### Screening of crystals of three elements by maximum zone-centre phonon frequency without LO shift

Among 16 crystals of three elements, a crystal with a maximum zone-centre phonon frequency without LO shift of 484.8 cm⁻¹, within 20.0 cm⁻¹, is sought. Calculations with PET-OMAD-S in UPET are carried out for one candidate after another. For each candidate, the mean nearest-neighbour distance had already been calculated. These values are collected in the table below.

| candidate | structure | mean nearest-neighbour distance (Å) |
|---|---|---|
| Al6PN5 | P3m1 | 1.93 |
| Ga2PN | P4/mmm | 2.35 |
| Y3SnC | Pm-3m | 2.62 |
| BaTiO3 | P4mm | 2.08 |
| YSc7N8 | Cmmm | 2.22 |
| TiAlN2 | P4/mmm | 2.06 |
| AlWO4 | Cmmm | 1.90 |
| LiGaC | half-Heusler | 2.14 |
| GePb4C3 | P-4m2 | 2.36 |
| Al3InSb4 | R3m | 2.68 |
| Ge2SeS | R-3m | 2.70 |
| VMo3C2 | Pc | 2.05 |
| Hf4C3O | Cmmm | 2.27 |
| MgGeAs2 | I-42d | 2.48 |
| BaNiS3 | P6_3/mmc | 2.46 |
| Zn3Pt3Sn2 | R3m | 2.59 |

A trend known from earlier results for crystals of three elements was used: a larger mean nearest-neighbour distance mostly goes with a lower maximum zone-centre phonon frequency without LO shift.

BaNiS3 is calculated first. A maximum zone-centre phonon frequency without LO shift of 339.1 cm⁻¹ is obtained. Since the value is too low, a candidate with a smaller mean nearest-neighbour distance is chosen. Hf4C3O (2.27 Å) gives 666.0 cm⁻¹. The straight line through the two latest results indicates a mean nearest-neighbour distance of about 2.38 Å. Among those left, GePb4C3, at 2.36 Å, is nearest. It yields 489.4 cm⁻¹. The target 484.8 cm⁻¹ is thereby met, so this crystal was taken as the one looked for.